### Finding the biaxial strain in the (100) plane that gives Li3Ni2SbO6 (C2/c) its wanted mean nearest-neighbour distance

The aim is to find the biaxial strain in the (100) plane at which Li3Ni2SbO6 (C2/c) attains a mean nearest-neighbour distance of 2.013 Å, to within 0.001 Å. Calculations with PBE in VASP 6.6.1 provide the answer. We restrict the runs to -0.75, 0, +0.75 and +1.5 %, and no intermediate settings are computed.

We begin at 0 % and obtain 2.008 Å. The value so far is too low. Since stretching a crystal usually moves its atoms apart, the search moves to +1.5 %, which gives 2.018 Å. A straight line through the last two runs reaches the target at about +0.75 %. The nearest available setting is +0.75 %, and it gives 2.013 Å. This is within the tolerance of the target value, so the search ends.